# The maximum atomic spin moment of V3Mn3Sn2 (P-6m2) as a function of biaxial strain in the (0001) plane

We searched for the biaxial strain in the (0001) plane that brought the maximum atomic spin moment of V3Mn3Sn2 (P-6m2) to 1.530 μB, to within 0.020 μB, using PBEsol calculations in VASP. Only a fixed set of settings was available for the simulations: -0.8, 0, +0.8 and +1.6 %.

The search began at +1.6 %, which gave 1.277 μB. The first run had used the setting at one end of the range, and its value came out too low. That left only settings on one side, so the next run used 0 %, which gave 1.524 μB. This result fell within the tolerance, so no further runs were needed. In all, the search took two runs.